### Finding the biaxial strain in the (001) plane that gives KNiPS4 (P4_2/mnm) a target density

Using PET-OMat-S in UPET, we looked for the biaxial strain in the (001) plane at which the density of KNiPS4 (P4_2/mnm) equals 2.146 g/cm³ to within 0.004 g/cm³. The settings open to us are 0, +1, +2 and +3 %, and no runs are possible in between.

The first run, at 0 %, gives 2.173 g/cm³.
Our current value is too high. Physics points the way here: stretching a crystal usually lowers its density. Following that, we moved to +2 % and obtained 2.118 g/cm³.
A linear estimate based on the last two runs suggests about +1.0 %, so the next run is at +1 %, which comes out at 2.146 g/cm³.
The result is within the tolerance, which completes the search after three runs.